Finding the pressure at which RbHf2GaO6 (P4/mmm) reaches a target lattice parameter a

We sought the pressure at which the lattice parameter a of RbHf2GaO6 (P4/mmm) reaches 5.894 Å, within 0.006 Å, using PBEsol calculations in VASP 6.6.1. Within this study, runs can be made at 0, 2.5, 5, 7.5 and 10 GPa and at no other setting.

A first calculation at 0 GPa results in 5.955 Å. At this stage the result was too high. It is known that pressure usually shortens the lattice parameters, so 2.5 GPa was chosen next, giving 5.924 Å. A straight line through the last two runs reaches the target at about 4.9 GPa. The nearest available setting, 5 GPa, gives 5.894 Å. Since this result is within the tolerance, no further runs were needed. In total, the search took three runs.